Finding a crystal with a chosen volume per atom among crystals that contain bromine

The volume per atom of 11 crystals that contain bromine is to be calculated with GFN1-xTB in tblite, one candidate at a time, until one meets 21.60 Å³ within 0.20 Å³.

Each candidate's mean atomic mass, already known, appears in the table below.

| candidate | structure | mean atomic mass (u) |
|---|---|---|
| Ag2IBr | Imma | 106 |
| AgBr | rock salt | 94 |
| Cu3AgBr4 | Pm-3m | 77 |
| AgBr | CsCl type | 94 |
| CuAgBr2 | P3m1 | 83 |
| Cu3IBr2 | P-3m1 | 80 |
| Ag4Br3Cl | Pm-3m | 88 |
| Ag2IBr | P4/mmm | 106 |
| Cu6BrCl5 | P31m | 53 |
| Ag2BrCl | R-3m | 83 |
| Cu4BrCl3 | P4/mmm | 55 |

Earlier results for crystals that contain bromine show that those with a higher mean atomic mass mostly have a larger volume per atom, and this guided the choice of candidates. The search starts with AgBr (rock salt), for which the volume per atom is 25.13 Å³. The result is above the target, so Cu3AgBr4, with a lower mean atomic mass of 77 u, is calculated next and gives 21.36 Å³. A straight line through the last two results puts the target at a mean atomic mass of about 78 u. Of the remaining candidates, Cu3IBr2 comes closest (80 u), and it gives 21.50 Å³. Its value matches the target of 21.60 Å³ within the tolerance, so this crystal is the one the search was looking for.